Selection of a crystal with a target density of states near the Fermi level from crystals of the Cu3Au type that contain platinum

A density of states near the Fermi level of 0.929 states/eV per atom, within 0.010 states/eV per atom, is the target of this search among 10 crystals of the Cu3Au type that contain platinum. For each candidate, the density of states near the Fermi level is obtained from a separate r2SCAN calculation in VASP. Relaxed structures from PBEsol served as input for the calculations reported here. Before the search, the mean atomic mass of each candidate is already available, as shown in the following table.

\begin{tabular}{lr}
\hline
candidate & mean atomic mass (u) \\
\hline
ScPt3 & 158 \\
AgPt3 & 173 \\
Fe3Pt & 91 \\
LuPt3 & 190 \\
PtRu3 & 125 \\
MnPt3 & 160 \\
Au3Pt & 196 \\
Ni3Pt & 93 \\
GaPt3 & 164 \\
AlPt3 & 153 \\
\hline
\end{tabular}

In earlier results for crystals of the Cu3Au type that contain platinum, the density of states near the Fermi level is mostly lower when the mean atomic mass is higher. The selection of candidates is based on this. As the first candidate, Ni3Pt is calculated, and its density of states near the Fermi level comes out as 1.236 states/eV per atom. The last result exceeds the target. A candidate with a higher mean atomic mass is therefore calculated: AlPt3 (153 u), which yields 0.636 states/eV per atom. Drawing a straight line through the last two points, the target should sit near a mean atomic mass of 124 u. PtRu3 is nearest among those left, with 125 u, and comes out at 0.943 states/eV per atom. The search was ended at this stage. According to the guiding rule and the values computed so far, a mean atomic mass between 125 u and 153 u would be required. None of the untried candidates has a mean atomic mass in that range. The closest value, 0.943 states/eV per atom, was obtained for PtRu3.